The task: find the strain along [001] under uniaxial stress at which LaRh3B (Pm-3m) has a volume per atom of 15.841 Å³, to within 0.008 Å³. We compute with MACE-MPA-0 in MACE. Runs are possible at 0, +0.75, +1.5 and +2.25 %, and at no other setting.

The first run, at 0 %, gives 15.690 Å³. We know that stretching a crystal usually gives it more volume. With the current value too low, this points to +0.75 %, which yields 15.739 Å³. The linear estimate from the last two runs points to about +2.31 %. We run at +2.25 %, the closest available setting, and obtain 15.844 Å³. That is close enough to the target 15.841 Å³, and the search ends. It takes three runs in total.

The table lists every run described above, in the order in which we make them.

```
strain (%)  volume per atom (Å³)
0                         15.690
0.75                      15.739
2.25                      15.844
```